This search looks for the pressure at which the change in volume per atom of FeReAs (P-62m) equals −1.5 % within 0.1 %. Each run is a MACE-MPA-0 calculation in MACE. The workflow only runs at a fixed set of settings, so I can choose among 2.5, 5, 7.5 and 10 GPa and no other values.

My first run is at 2.5 GPa and gives −0.8 %. Because the first run, at the end of the range, gave a value that was too high, I could only move in one direction. I chose 7.5 GPa and obtained −2.2 %. Drawing a straight line through the last two points, I expect the target at about 5.0 GPa. The run at 5 GPa, the nearest setting, gives −1.5 %. The value is within the tolerance, which completes the search in three runs.

Below is the full list of runs described above, from first to last.

```
pressure (GPa)	change in volume (%)
2.5	-0.8
7.5	-2.2
5	-1.5
```